Which of the films that contain scandium has the wanted surface energy

Which of 9 films that contain scandium has a surface energy of 0.548 J/m², within 0.050 J/m²? The surface energy is calculated with PET-OMat-S in UPET 0.3.1, one candidate at a time. The mean nearest-neighbour distance of every candidate has been calculated before. These values appear in the table.

```
candidate         crystal structure    film  mean nearest-neighbour distance (Å)
YScPb(100)                   I4/mmm   6.7 Å                                 3.13
Sc2Ni2Sn(100)                P4/mbm   3.5 Å                                 2.49
Sc2S3(010)                     C2/m  16.4 Å                                 2.52
ScSe(001)                 rock salt  16.2 Å                                 2.71
ScInN2(010)                  Pmc2_1   6.1 Å                                 2.06
ScTlS2(11-20)              P6_3/mmc   5.6 Å                                 2.61
Sc5As4Se(110)                  I4/m   6.0 Å                                 2.62
ScNbC2(11-20)                  R-3m   4.8 Å                                 2.18
Sc2GeTe2Se2(010)               Imm2   8.5 Å                                 2.68
```

Among films that contain scandium, those with a larger mean nearest-neighbour distance mostly have a lower surface energy. We use this trend to choose the next candidate.

We start with ScSe(001), which gives 0.241 J/m². Too low. Next comes ScTlS2(11-20), whose mean nearest-neighbour distance is smaller at 2.61 Å. Its result is 0.541 J/m². This crystal meets the target. No further candidates are needed.